Suppose we need the lattice parameter a of MgTe (zinc blende) to be 6.5479 Å, to within 0.0040 Å. At which share of Mg replaced by Sb does that happen? Calculations with PBE in VASP 6.6.1 can tell us. You cannot pick any value you like here. Runs are possible at 0, 3.7, 6.25 and 12.5 %, and at no other settings.

As a first run, we take 3.7 %. This gives 6.5310 Å. The value is too low. To learn which way to move, we need a second point, so we run at 0 % and get 6.5076 Å. From the last two runs, a linear estimate puts the target at roughly 6.4 %. We take 6.25 %, the nearest available setting, and obtain 6.5489 Å. Here the result matches the target of 6.5479 Å within the tolerance, and the search ends.